# Screening crystals that contain iron for a target maximum atomic spin moment

The question is which of 8 crystals that contain iron has a maximum atomic spin moment of 2.1 μB, within 0.1 μB. I calculate the maximum atomic spin moment with OFR2 in VASP, one candidate at a time.

From earlier calculations, the candidates have the following values of density of states near the Fermi level.

```
candidate,structure,DOS within 0.2 eV of the Fermi level (states/eV per atom)
FeNi,P4/mmm,0.590
FeSb,P6/mmm,0.772
Fe3Sn,Cu3Au type,0.656
Fe3Pt,Cu3Au type,1.075
Fe2Ni2Pd5Si,P4/mmm,0.987
InFe,P6/mmm,0.525
FeSn,P6/mmm,0.664
Fe2Ni2Pt5Si,P4/mmm,0.924
```

The choice follows a trend from earlier results for crystals that contain iron: a higher density of states near the Fermi level mostly comes with a larger maximum atomic spin moment. The first candidate is FeNi, with a maximum atomic spin moment of 2.6 μB. That is too high, so I take a crystal with a lower density of states near the Fermi level next: InFe, whose density of states near the Fermi level is 0.525 states/eV per atom. It gives 2.2 μB. It falls within the tolerance, so this crystal is the one, found after two runs.